## Setting the density of Nb8Ni2SiSn (P422) through the biaxial strain in the (110) plane

The biaxial strain in the (110) plane is sought at which the density of Nb8Ni2SiSn (P422) reaches 8.33 g/cm³, within 0.01 g/cm³. This is answered by calculations with PBEsol in VASP 6.6.1. Calculations can be carried out at 0, +0.75, +1.5 and +2.25 %, and at no other settings.

The search is started at 0 %. The result is 8.48 g/cm³.

The present value is too high. The side to search is set by a known relation: stretching a crystal usually lowers its density. Accordingly +1.5 % is used. It yields 8.33 g/cm³.

The result is close enough to 8.33 g/cm³, and the search is complete.